### Finding the pressure that gives HfSn3SeS7 (P3m1) a prescribed band gap

Calculations with PBE+D3(BJ) in VASP are used to determine the pressure at which the band gap of HfSn3SeS7 (P3m1) equals 0.37 eV, within 0.02 eV. Calculations can be carried out at the following settings only: 0, 1.5, 3, 4.5 and 6 GPa.

At 0 GPa, the calculation yields 0.66 eV. A result that is too high was obtained at the extreme setting used first. Hence only the settings on the remaining side need be considered. With 3 GPa, the value 0.53 eV is found. If the last two points are joined by a straight line, the target is met at roughly 6.7 GPa. At 6 GPa, the nearest setting that can be used, the result is 0.36 eV. The target of 0.37 eV is thus met within the tolerance, and the search is complete after three runs.